**Share of As replaced by Sb required for a target lattice parameter a in GaIn5As6 (Cm)**

The share of As replaced by Sb at which the lattice parameter a of GaIn5As6 (Cm) reaches 19.573 Å, within 0.080 Å, is sought by calculations with AM05 in SIESTA 5.4.2. No settings other than 0, 16.7, 50, 83.3 and 100 % can be used for runs.

The initial calculation is performed at 0 % and yields 18.666 Å. 16.7 % was chosen next and gave 18.867 Å. It was selected because the first run, made at an extreme setting, gave a value that was too low, which leaves only the settings on one side. By linear estimate, the target should be reached at about 75 %. The next run is therefore made at 83.3 %, which gives 19.741 Å. A run at 50 % follows, as the target lies between the results at 16.7 % and 83.3 %. The value obtained is 19.342 Å. Neither 50 % nor 83.3 % gives a result within the tolerance, although the target of 19.573 Å lies between them and no setting exists between the two. The best of them is 83.3 %, at 19.741 Å. A straight line between their results meets 19.573 Å at about 69 %.